The question was which of 17 crystals of space group Imm2 had a minimum direct gap of 1.2 eV, within 0.1 eV. The minimum direct gap was calculated for one candidate at a time with HSE06@PBE in GPAW 26.7.0. Relaxation of the crystal structures had been carried out beforehand with r2SCAN.

The table below gives the mean atomic mass of every candidate, which was known beforehand.

```
candidate   mean atomic mass (u)
Cd4HgTe5                     129
Al2InAs3                      66
Hf3Si3N8                      52
CaGe6N8                       39
Cd2PbTe2Se                   128
P3N5                          20
SrGe6N8                       42
Si2GeSnO8                     31
Si4GeSn                       51
Cd3Se2S                       88
Ca3ZnO4                       31
Ga3As2P                       65
BaGe6N8                       46
Zn5SeS4                       53
Cd5Te4Se                     115
Al2GaSb2As                    74
AlIn2P3                       58
```

In selecting candidates, I relied on the trend found earlier for crystals of space group Imm2: those with a higher mean atomic mass mostly showed a smaller minimum direct gap.

The search began with Ga3As2P, which gave 1.7 eV. To bring the value down, the search moved to a higher mean atomic mass: Al2GaSb2As, with 74 u, gave 1.2 eV. This crystal met the target within the tolerance, which concluded the search after two runs.